Which biaxial strain in the (110) plane gives Al5As2P3 (I-4m2) a volume per atom of 20.88 Å³? The tolerance is 0.03 Å³. Runs with PBEsol in the unnamed plane-wave code settle this. The permitted settings are -2.25, -1.5, -0.75 and 0 %. Runs at other settings are not possible.

The first run, at 0 %, gives 21.38 Å³. The value so far is too high. It is known that stretching a crystal usually gives it more volume. The next setting is chosen on the side this points to. That setting is -0.75 %. It gives 21.22 Å³. A straight line through the two latest points reaches the target at roughly -2.34 %. The setting -2.25 % comes closest. The run there gives 20.88 Å³. This lies within the tolerance, and the search ends.

The runs are summarized below. The rows follow the sequence of calculations.

| strain (%) | volume per atom (Å³) |
|---|---|
| 0 | 21.38 |
| -0.75 | 21.22 |
| -2.25 | 20.88 |